We search for the strain along [001] under uniaxial stress that brings the volume per atom of Ba2TaRuO6 (Fm-3m) to 13.11 Å³, allowing 0.01 Å³, using PBEsol in VASP. Runs are possible only at 0, +1, +2 and +3 %, so the answer is limited to these settings.

We start at 0 % and obtain 13.04 Å³. The current result is too low, and stretching a crystal usually gives it more volume. The search accordingly continues with +2 % and obtains 13.18 Å³.

Drawing a straight line through the last two points gives about +1.0 %. The nearest setting we can use, +1 %, yields 13.11 Å³. With this, the target is met and the search is complete.